## Finding the biaxial strain in the (001) plane that gives Si7Ge (P-43m) a desired density

For Si7Ge (P-43m), the biaxial strain in the (001) plane is sought at which its density comes to 2.78 g/cm³, within 0.01 g/cm³, by means of Tersoff calculations performed with LAMMPS 22 Jul 2025. Calculations are available only at -2.4, -1.2, 0, +1.2 and +2.4 %, so the answer can be given only in terms of these settings.

At −2.4 %, the initial run produces 2.82 g/cm³.

It is established that stretching a crystal usually lowers its density. As the value found up to this point is too high, the search continued at −1.2 %, where the calculation gave 2.78 g/cm³. No further calculation is required, as this result already lies within the tolerance.